We sought the strain along [001] under uniaxial stress at which the density of SnAs (rock salt) reaches 6.82 g/cm³ within 0.01 g/cm³, using r2SCAN calculations in the unnamed code. Calculations are available only at the following settings: -1, 0, +1 and +2 %.

We began at +2 %, which yields 6.68 g/cm³.

Because stretching a crystal usually lowers its density, a value that is too low indicates on which side the target lies. The next run was therefore made at +1 % and yielded 6.72 g/cm³.

From a linear estimate based on the last two runs, the target should be reached near -1.5 %. The run at -1 %, the nearest available setting, gives 6.82 g/cm³.

The result is within the tolerance, so no further runs were required.